**Finding a crystal with a chosen effective hole mass among crystals that contain carbon**

Which of these 9 crystals that contain carbon has an effective hole mass of 0.97 mₑ, within 0.02 mₑ? We calculate the effective hole mass for one candidate at a time, using AM05 in VASP. Before we start, it helps to look at the band gap of each candidate. These values come from earlier calculations:

| candidate | band gap (eV) |
|---|---|
| GeC3O8 (C2) | 3.9 |
| SiSnC2 (P3m1) | 1.1 |
| HfSiC2 (P3m1) | 1.2 |
| ZrSiC2 (R3m) | 0.9 |
| CaCN2 (R-3m) | 3.7 |
| Mg2Ag2CS (P4mm) | 0.4 |
| HfSnC2 (P-4m2) | 0.5 |
| SiC (zinc blende) | 1.2 |
| Na2Mg2CS (P4mm) | 0.7 |

To choose well, we use what earlier results show for crystals that contain carbon, namely that a larger band gap mostly comes with a larger effective hole mass.

Our first candidate, HfSnC2, gives 0.56 mₑ. To bring the value up, we go to a crystal with a larger band gap: HfSiC2, at 1.2 eV. This gives 0.97 mₑ. This is the one we were after, with the target of 0.97 mₑ met, and the search ends after two runs.